**Finding the biaxial strain in the (11-20) plane at which Mg2TeS (P3m1) reaches a chosen density**

To see at which biaxial strain in the (11-20) plane Mg2TeS (P3m1) attains a density of 3.17 g/cm³, within 0.01 g/cm³, we run a sequence of calculations with PBEsol in VASP. The calculations are limited to a fixed set of settings, namely -2, -1, 0, +1 and +2 %, and no values in between are available.

The first run, at 0 %, gives 3.14 g/cm³. The value so far is too low. Since stretching a crystal usually lowers its density, the next setting should lie on the side this indicates, and so we take -2 %, which gives 3.20 g/cm³.

A straight line through the last two runs reaches the target at about -1.0 %. The nearest available setting is -1 %, and it gives 3.17 g/cm³. This result is within the tolerance, so the search is finished.